For ZrHfC2 (R-3m), the question is which biaxial strain in the (0001) plane gives a mean nearest-neighbour distance of 2.3477 Å, to within 0.0020 Å. It is answered with PET-MAD-S 1.6 calculations in UPET. The available settings are limited to -2, -1, 0, +1 and +2 %.

The search starts at -1 %, which gives 2.3254 Å.

Because stretching a crystal usually moves its atoms apart, a value that is too low points towards +1 %. That setting yields 2.3487 Å. The result is close enough to the target, and no further runs are needed.